**The biaxial strain in the (100) plane at which Ti4NiP (P4/mcc) reaches a given density**

The task is to find the biaxial strain in the (100) plane at which Ti4NiP (P4/mcc) has a density of 5.51 g/cm³, within 0.01 g/cm³. The runs use PBEsol in Quantum ESPRESSO 7.5. The set of possible settings is fixed. It consists of -1.5, -0.75, 0, +0.75 and +1.5 %.

Start at 0 %. Result: 5.44 g/cm³. Because stretching a crystal usually lowers its density and the current value is too low, the next setting to try is -0.75 %. This yields 5.47 g/cm³. The last two runs define a straight line. It hits the target near -1.75 %. The run at -1.5 %, the nearest setting, gives 5.51 g/cm³. The target was 5.51 g/cm³. This result is within the tolerance, so the search ends.

The table lists all runs described above, in the order they were made.

\begin{tabular}{lr}
\hline
strain (\%) & density (g/cm³) \\
\hline
0 & 5.44 \\
-0.75 & 5.47 \\
-1.5 & 5.51 \\
\hline
\end{tabular}